We want to know the thickness of a film with (110) faces for which the density of states near the Fermi level of Sc6As2S (C2/m) comes to 1.27 states/eV per atom within 0.02 states/eV per atom. Calculations with optPBE-vdW, carried out in VASP, will tell us. The structures entering these calculations come from an earlier relaxation with r2SCAN. For this task, the runs have been set up at 3.5, 7, 10.6 and 14.1 Å and at no other settings.

At 10.6 Å, where we start, the calculation gives 1.36 states/eV per atom.

Because the result is too high and a single run says nothing about the direction, we add a run at 7 Å. The result is 1.54 states/eV per atom.

Since the last step made things worse, we turn around and go to 14.1 Å, obtaining 1.27 states/eV per atom.

This meets the target of 1.27 states/eV per atom within the tolerance, and the search is complete.